Goal: a density of 7.528 g/cm³ for TaMoSe3S (P3m1), within 0.010 g/cm³, by choice of biaxial strain in the (0001) plane. The runs are done with PBE+D3(BJ) in VASP. Only the settings -1, -0.5, 0, +0.5 and +1 % are available for runs.

Starting at 0 % gives 7.591 g/cm³. It is known that stretching a crystal usually lowers its density. The value so far is too high, so the next run uses +1 %, with a result of 7.464 g/cm³. From the last two runs, a linear estimate gives roughly +0.50 %. The nearest setting is +0.5 %, with a result of 7.527 g/cm³. The result lies within the tolerance, and the target of 7.528 g/cm³ is met after three runs.